**Screening films with (10-10) faces by work function**

Which of 15 films with (10-10) faces has a work function of 4.583 eV, within 0.040 eV? Candidates are calculated one at a time, using PBEsol in GPAW 26.7.0.

The table lists the mean nearest-neighbour distance for each candidate. The values come from earlier calculations.

| candidate | crystal structure | film | mean nearest-neighbour distance (Å) |
|---|---|---|---|
| Ge3C(10-10) | P6_3mc | 9.3 Å | 2.1063 |
| Ta2NbP3(10-10) | P-62m | 19.7 Å | 2.5012 |
| TaSiC2(10-10) | P6_3mc | 13.9 Å | 1.9252 |
| LiNbS2(10-10) | P6_3/mmc | 11.5 Å | 2.4524 |
| ZnNiSn2(10-10) | – | 7 Å, Sn at the surface | 2.5177 |
| Al4Ga5Sn(10-10) | – | 8 Å, Sn at the surface | 2.7640 |
| RhB(10-10) | NiAs type | 8.7 Å | 2.0839 |
| Fe2Si(10-10) | P-3m1 | 13.5 Å | 2.3483 |
| InCuO2(10-10) | R-3m | 3.8 Å | 1.9109 |
| Mn3BiSb2(10-10) | – | 10 Å, Bi at the surface | 2.6867 |
| Al(10-10) | hcp | 4.9 Å | 2.7365 |
| TaC(10-10) | P6_3mc | 11.8 Å | 2.0406 |
| FeGe(10-10) | P6/mmm | 7.1 Å | 2.3941 |
| Pt2SnPb(10-10) | – | 7 Å, Pb at the surface | 2.6819 |
| Ru2B3(10-10) | P6_3/mmc | 5.0 Å | 1.9704 |

The choice is guided by earlier results for films with (10-10) faces. There, a larger mean nearest-neighbour distance usually means a smaller work function.

1. The opening candidate, InCuO2(10-10), yields 5.062 eV.
2. The result is too high. Next is FeGe(10-10), with a larger mean nearest-neighbour distance (2.3941 Å). It gives 4.588 eV.

This is the crystal that was looked for. The search took two runs.